This study searches among 12 crystals that contain potassium for one with a bulk modulus of 35 GPa, to within 2 GPa, calculating candidates one by one with PBEsol in GPAW.

The mean nearest-neighbour distance of each candidate is already known from earlier calculations and is listed in the table below.

| candidate | mean nearest-neighbour distance (Å) |
|---|---|
| KMnAgS2 (I-4m2) | 2.690 |
| K2CuPCl6 (Fm-3m) | 2.617 |
| KCuH3 (cubic perovskite) | 1.985 |
| Rb2KScF6 (Fm-3m) | 2.293 |
| K2TaSbO6 (Fm-3m) | 2.151 |
| KLaTe2 (R-3m) | 3.280 |
| K2PtF4 (P4/mmm) | 2.200 |
| K4ZnAs2 (R-3m) | 2.889 |
| KMnF3 (cubic perovskite) | 2.273 |
| K2NaAlF6 (Fm-3m) | 2.079 |
| Rb2KAsF6 (Fm-3m) | 2.325 |
| KLiSe (P4/nmm) | 2.855 |

Among crystals that contain potassium, a larger mean nearest-neighbour distance has mostly gone together with a lower bulk modulus in earlier results, and the search uses this as a guide. For K2CuPCl6, the first candidate, the result is 41 GPa. The result lies above the target, so the next choice is KMnAgS2, with a larger mean nearest-neighbour distance of 2.690 Å. This gives 34 GPa. That value is close enough to the target of 35 GPa, so this crystal is the one sought.